The effective hole mass of 12 crystals that contain lithium is not yet known. One with 0.369 mₑ, within 0.030 mₑ, is wanted. They are calculated one at a time with PBE in GPAW 26.7.0. Earlier calculations give the band gap for each candidate. They are listed below.

| candidate | structure | band gap (eV) |
|---|---|---|
| Na3Li3Sb2 | P3m1 | 0.927 |
| Li2ZnSnSe4 | I-4 | 1.499 |
| Na3Li3P2 | P3m1 | 1.101 |
| Li2Ag2BrCl3 | Pmm2 | 2.018 |
| Li4SeS | R-3m | 3.009 |
| Li6LaYAs4 | P2/m | 0.306 |
| Li2CdSiTe4 | I-4 | 1.663 |
| BaLi2S2 | P-3m1 | 2.757 |
| LiCrAsBr | P3m1 | 0.491 |
| Li4CuAgP2 | R3m | 0.629 |
| Li2TiWO6 | R3 | 3.628 |
| Li12I2BrCl9 | C2/m | 3.859 |

Among crystals that contain lithium, those with a larger band gap mostly have a larger effective hole mass. Earlier results show this. The search uses it.

First comes BaLi2S2, with an effective hole mass of 0.676 mₑ. This is above the target. A candidate with a smaller band gap is needed, and Li2Ag2BrCl3 (2.018 eV) is chosen. It gives 0.989 mₑ. Li2Ag2BrCl3 moved the result the wrong way despite its band gap. The band gap does not decide everything. The search continues. As the result is too high, Li6LaYAs4 is taken next, its band gap of 0.306 eV being smaller. The calculation gives 0.351 mₑ. This crystal is the one sought. No further candidates need checking.